**Matching a wanted minimum direct gap within a set of crystals of space group P3m1**

The aim is to find, among 8 crystals of space group P3m1, a crystal whose minimum direct gap is 0.45 eV to within 0.04 eV. Candidates are calculated one after another using PBEsol in ABINIT. All calculations start from geometries previously relaxed with PBE. The mean atomic mass of each candidate is already known and is listed below.

| candidate | mean atomic mass (u) |
|---|---|
| Zn3Te2Se | 88 |
| Al2AsP | 40 |
| LaInS3 | 70 |
| ZrHfSnO6 | 54 |
| LaYS3 | 65 |
| Y2Al5BN8 | 27 |
| LaLuS3 | 82 |
| Al3AsP2 | 36 |

For crystals of space group P3m1, previous results indicate that the minimum direct gap is mostly smaller where the mean atomic mass is higher. The choice of candidates is guided accordingly.

Al3AsP2 is calculated first. Its minimum direct gap is 2.25 eV.

Since the value exceeds the target, the next candidate has a higher mean atomic mass. This is Zn3Te2Se (88 u), which yields 0.46 eV.

This candidate satisfies the target within the tolerance, which completes the search after two runs.